To identify which of 8 crystals that contain barium reaches a shear modulus of 93.74 GPa within 3.00 GPa, the shear modulus is calculated candidate by candidate with MACE-MPA-0 as implemented in MACE. The formation energy of each candidate, known from earlier calculations, is listed in the following table.

```json
[
  {"candidate": "Ba2PbAs2", "structure": "Cmc2_1", "formation energy (eV/atom)": -0.827},
  {"candidate": "BaSrHfPbO6", "structure": "P4_2/mmc", "formation energy (eV/atom)": -2.657},
  {"candidate": "BaCaTi2O6", "structure": "Cmcm", "formation energy (eV/atom)": -3.216},
  {"candidate": "BaSr3Cu4O8", "structure": "Cm", "formation energy (eV/atom)": -1.824},
  {"candidate": "BaMnBiP", "structure": "I4/mmm", "formation energy (eV/atom)": -0.539},
  {"candidate": "Ba2Hf2S5O", "structure": "I4/mmm", "formation energy (eV/atom)": -2.084},
  {"candidate": "Ba4Zr5PbO15", "structure": "P4/mmm", "formation energy (eV/atom)": -3.212},
  {"candidate": "Ba2ScSbO6", "structure": "Fm-3m", "formation energy (eV/atom)": -2.824}
]
```

In earlier results for crystals that contain barium, crystals with a higher formation energy were mostly found to have a lower shear modulus, and this was taken into account in choosing the next candidate.

The first candidate is BaSr3Cu4O8, for which a shear modulus of 37.82 GPa is obtained.

The value is too low, and BaCaTi2O6, having a lower formation energy of −3.216 eV/atom, is therefore examined. It gives 94.55 GPa.

This crystal is therefore the one that was sought, and the search was concluded after two runs.